Finding a wanted mean nearest-neighbour distance among crystals of 5 elements

Question: which of 16 crystals of 5 elements has a mean nearest-neighbour distance of 2.579 Å, within 0.030 Å? The mean nearest-neighbour distance is calculated with PBEsol in VASP 6.6.1, one candidate at a time. The table gives the known mean atomic mass for every candidate.

| candidate | mean atomic mass (u) |
|---|---|
| Sc4HfSi2GeO14 (Cm) | 32 |
| TiNbVWO8 (Pm) | 42 |
| HfSi2Ge4SnO16 (Cm) | 37 |
| CoNiPdRuSi8 (Cm) | 46 |
| ZrHfSiGeO8 (I-4m2) | 42 |
| InCo3Cu3Ag3Pd2 (P3m1) | 85 |
| Al2In3BSb3P3 (P31m) | 72 |
| Ga2In2SbAs2P (Pm) | 84 |
| Al2Ga3In4BSb10 (C2) | 98 |
| BaMnWSiO6 (F-43m) | 50 |
| ZnCu2SnSe2S2 (Fmm2) | 67 |
| SrTiSnPbO6 (P4/mmm) | 56 |
| BaSr2ZrTi2O9 (P-3m1) | 43 |
| Ba4Pd8Sb4P3N (I4mm) | 100 |
| LuScAlInO6 (R3) | 46 |
| K3Ta2NbB2O12 (Amm2) | 39 |

Earlier results for crystals of 5 elements show that a higher mean atomic mass mostly goes with a larger mean nearest-neighbour distance, which guides the choice. The first candidate, HfSi2Ge4SnO16, gives 1.866 Å. The result is too low. Next comes InCo3Cu3Ag3Pd2, whose mean atomic mass is higher (85 u). It gives 2.519 Å. Since the result falls short of the target, the next candidate is chosen with a higher mean atomic mass. This is Al2Ga3In4BSb10, with a mean atomic mass of 98 u, and its calculation yields 2.607 Å. The result meets the target of 2.579 Å, which ends the search with this crystal.